**Crystals that contain selenium: finding a match for a target band gap**

Which of these 15 crystals that contain selenium has a band gap of 1.44 eV, within 0.06 eV? We find out by calculating band gap for one candidate after another with LDA in FLEUR. All structures had already been relaxed with PBEsol before these calculations.

We start from the mean atomic mass of each candidate, which is already known:

| candidate | mean atomic mass (u) |
|---|---|
| AlHgSbSe (R3m) | 107 |
| GeSnTeSe (Pmm2) | 99 |
| Cd3Te2Se (Imm2) | 112 |
| Ca3Te2Se (P-6m2) | 76 |
| K3BaSe2Br (P4/mmm) | 70 |
| InTlSe2 (I4/mcm) | 119 |
| ZnHgTeSe (R3m) | 118 |
| MgZn3Se4 (P-4m2) | 67 |
| In2TeSe (P4/mmm) | 109 |
| MgCd2Se3 (Immm) | 81 |
| K2Li2SeS (Imma) | 34 |
| ZrHf2TiSe8 (I-42m) | 94 |
| SnPbTeSe (Pm) | 133 |
| MgZnSe2 (P3m1) | 62 |
| NbCu3Se3S (R3m) | 69 |

So to pick the next candidate, we lean on what earlier results show for crystals that contain selenium: those with a higher mean atomic mass mostly have a smaller band gap.

Starting with ZrHf2TiSe8, the result is 0.21 eV.

This is too low. A crystal with a lower mean atomic mass is next. This is MgZnSe2, with a mean atomic mass of 62 u. It gives 1.46 eV.

That's within the tolerance of the target, so we have found our crystal.